Searching crystals of space group R32 that contain sulfur for a chosen density

We ask which of 8 crystals of space group R32 that contain sulfur has a density of 4.000 g/cm³, within 0.090 g/cm³. The density is calculated with PET-MAD-S 1.6 in UPET 0.3.1, one candidate at a time.

Each candidate's mean atomic mass, known beforehand, appears in the table below.

| candidate | mean atomic mass (u) |
|---|---|
| In4Se3S3 | 79.24 |
| GaInS3 | 56.14 |
| Na2Nb3S6 | 47.01 |
| Zr3Te2S | 93.49 |
| Zr3TeS2 | 77.57 |
| Ni3S2 | 48.04 |
| AlInS3 | 47.60 |
| Zr2CdHgS6 | 68.78 |

For crystals of space group R32 that contain sulfur, earlier results indicate that the density is mostly higher where the mean atomic mass is higher. This relation helps in choosing which candidate to try.

1. A first calculation on Zr2CdHgS6 yields 5.064 g/cm³.
2. Since the value is too high, we move to a crystal with a lower mean atomic mass, namely Ni3S2 at 48.04 u. Its result is 6.070 g/cm³.
3. Contrary to the expected tendency, Ni3S2 lies further from the target. The mean atomic mass alone does not decide the outcome, and we continue. Being above the target, this result leads us to Na2Nb3S6, which has a lower mean atomic mass of 47.01 u. The calculation returns 3.972 g/cm³.

Since this result falls within the tolerance, this is the crystal that was sought, found after three runs.